**Matching a target maximum zone-centre phonon frequency without LO shift within crystals that contain nitrogen**

Problem: which of 11 crystals that contain nitrogen has a maximum zone-centre phonon frequency without LO shift of 725 cm⁻¹, within 10 cm⁻¹? The maximum zone-centre phonon frequency without LO shift is calculated with SevenNet-l3i5 in SevenNet 0.13.0, one candidate at a time.

The mean nearest-neighbour distance of each candidate is known from earlier calculations:

| candidate | mean nearest-neighbour distance (Å) |
|---|---|
| RuMoCN (P6_3mc) | 2.04 |
| Si3Pb3N8 (R3) | 1.85 |
| SiGeSnN4 (P2_1/m) | 1.82 |
| NbCrN2 (R-3m) | 2.09 |
| Al2Ga3InN6 (Pm) | 1.94 |
| TiNbN2 (P-6) | 2.05 |
| Nb2CrCN2 (Immm) | 2.08 |
| HfWN2 (P-6m2) | 2.25 |
| Nb2WCN2 (Amm2) | 2.21 |
| Ga2InSbN4 (P-42m) | 2.05 |
| NbMo3N4 (Pm-3m) | 2.19 |

For crystals that contain nitrogen, earlier results suggest that a larger mean nearest-neighbour distance mostly comes with a lower maximum zone-centre phonon frequency without LO shift. The candidates are picked with this in mind.

Starting with Si3Pb3N8, the result is 883 cm⁻¹. That is too high, so a crystal with a larger mean nearest-neighbour distance comes next: RuMoCN, with a mean nearest-neighbour distance of 2.04 Å. It gives 623 cm⁻¹. The straight line through the last two points meets the target at a mean nearest-neighbour distance near 1.97 Å. The candidate closest to this is Al2Ga3InN6 (1.94 Å): 719 cm⁻¹. The search therefore ends here, after three runs, with the crystal that reaches 725 cm⁻¹.